Adjusting the minimum direct gap of BiSbTe2Se (Cm) by varying the strain along [100] under uniaxial stress

At which strain along [100] under uniaxial stress does the minimum direct gap of BiSbTe2Se (Cm) reach 0.443 eV, within 0.007 eV? This is answered by calculations with r2SCAN+D3(BJ) in VASP. The possible settings for a run are limited to -2.4, -1.6, -0.8 and 0 %, so the answer has to be found among these values.

We begin at −0.8 %, which yields 0.398 eV. The value is too low so far. To learn how it responds, the next run is at −2.4 %, giving 0.300 eV.

A straight line through the last two runs reaches the target at about −0.07 %. The nearest available setting is 0 %, which gives 0.446 eV. The deviation from the target is now within the tolerance. The search therefore ends after three runs.